The strain along [111] under uniaxial stress is sought at which SrTiO3 (cubic perovskite) has a band gap of 1.76 eV, to within 0.01 eV. The band gap is calculated with PBEsol using FLEUR. All structures were relaxed with LDA before these calculations. Runs can be performed at -4.5, -3, -1.5 and 0 %, and at no other setting.

The search starts at 0 %, with a result of 1.88 eV. The first run used the extreme setting at one end of the available range, and its value was already too high. Only settings on one side of it could therefore bring the value down, and the next run used -1.5 %, which gave 1.83 eV. A linear estimate based on the last two runs points to about -3.6 %, and the nearest available setting, -3 %, yields 1.76 eV. This lies within the tolerance of the target value, and the search ends here.